At which isotropic strain does the pressure of PbSe (rock salt) reach -3.7 GPa, within 0.1 GPa? Calculations with PBEsol in the unnamed plane-wave code answer this question. At present, runs can be set up at -1.5, -1, -0.5, +0.5, +1, +1.5, +2, +2.5 and +3 % only.

With the first setting, +2 %, the value is -2.8 GPa. It is known that compressing the lattice raises the pressure. As the current value is too high, the next setting is +2.5 %, and it gives -3.4 GPa. Still short of the target after a step in the right direction, the search moves on to +3 %, which gives -3.9 GPa. Although -3.7 GPa lies between the results for +2.5 % and +3 %, two neighbouring settings, neither is within the tolerance, and the search stops without a match. The nearer is +3 %, giving -3.9 GPa. Linear interpolation between them reaches the target at about +2.80 %.